This search goes through 11 films that contain oxygen to find a work function of 3.96 eV, within 0.10 eV. We calculate the work function with r2SCAN in the unnamed plane-wave code for one crystal at a time. We know the mean nearest-neighbour distance of each candidate from earlier calculations, and the table shows these values.

```
candidate         crystal structure                   film  mean nearest-neighbour distance (Å)
IrO2(001)                      Pa-3                  7.3 Å                               1.9376
CaVO3(100)                     Pnma                 10.6 Å                               1.9277
TiNb3O8(010)                   Cmmm                 10.4 Å                               1.9448
Ba2CuO3(100)                   Immm                  9.4 Å                               2.1382
NbWO2(110)                        –  8 Å, W at the surface                               2.0750
Ba2IrO4(100)                 I4/mmm                 10.0 Å                               2.1855
BaSrCa2Sb2O(100)               I4mm                  7.2 Å                               2.7679
RuO2(001)                    rutile                  6.2 Å                               1.8580
Sr2CrO4(001)                 I4/mmm                 18.8 Å                               2.0954
Ag2O3(110)                     Fdd2                  4.0 Å                               1.9845
TiNbO4(010)                    Cmmm                 13.5 Å                               1.9426
```

Among films that contain oxygen, a larger mean nearest-neighbour distance mostly goes with a smaller work function, as earlier results show. The search uses this to choose its candidates. We begin with IrO2(001) and obtain 5.53 eV. A larger mean nearest-neighbour distance should bring the value down, so we try Ba2IrO4(100) (2.1855 Å) and find 3.17 eV. A straight line through the last two results puts the target at a mean nearest-neighbour distance of about 2.1025 Å. Among the crystals left, Sr2CrO4(001) comes nearest with 2.0954 Å, and it gives 2.97 eV. Sr2CrO4(001) does not follow the rule of thumb: its result lies further from the target, so more than the mean nearest-neighbour distance matters. A smaller mean nearest-neighbour distance should raise the value, so we try TiNb3O8(010) (1.9448 Å) and find 3.96 eV. This value meets the target of 3.96 eV, so the search has found its crystal.